Using SevenNet at the SevenNet-0+D3(BJ) level, we searched for the share of S replaced by Se giving CdHg5S6 (Pm) a formation energy of -0.2422 eV/atom, within 0.0020 eV/atom. Calculations can only be run at the following settings: 0, 16.7, 50, 83.3 and 100 %.

The first run, at 16.7 %, gives -0.2675 eV/atom. That is too low, and one run does not show which way to go, so we tried 0 % next, which gives -0.2797 eV/atom. From the last two runs, a linear estimate gives roughly 51 %. The run at 50 %, the closest available, yields -0.2588 eV/atom. A straight line through the last two runs reaches the target at about 90 %. The nearest available setting is 83.3 %, which gives -0.2500 eV/atom. Since the last step did not go far enough, we went on to 100 %. It gives -0.2434 eV/atom. That is within the tolerance of the target, so the search stops here.